Question: at which pressure does the minimum direct gap of Pb5Te4S (I4/mmm) reach 0.528 eV, within 0.010 eV? We answer it with calculations using HSEsol in VASP. All structures were first relaxed with PBEsol. The calculations here then started from them. The available settings are 0, 1.5, 3 and 4.5 GPa. There are no runs at any other setting.

First run, at 3 GPa: 0.433 eV. That is too low, and one run does not tell us which way to go. So a second run at 0 GPa: it gives 0.636 eV. A linear estimate from the last two runs gives about 1.6 GPa. The closest available setting is 1.5 GPa, and it gives 0.532 eV. This lies within the tolerance of the target, and the search is done.